We used Quantum ESPRESSO with PBEsol to work out which biaxial strain in the (0001) plane gave SiC (wurtzite) a mean nearest-neighbour distance of 1.9044 Å, allowing 0.0010 Å either way. Only the settings -1.5, 0, +1.5 and +3 % are admissible for the calculations.

At −1.5 %, the starting point, the calculation gave 1.8627 Å. At this point the value was too low. We knew that stretching a crystal usually moves its atoms apart, so we moved to +1.5 %, which gave 1.9011 Å. That step went the right way but not far enough, so we went further, to +3 %. It gave 1.9042 Å. That was within the tolerance, so we stopped there.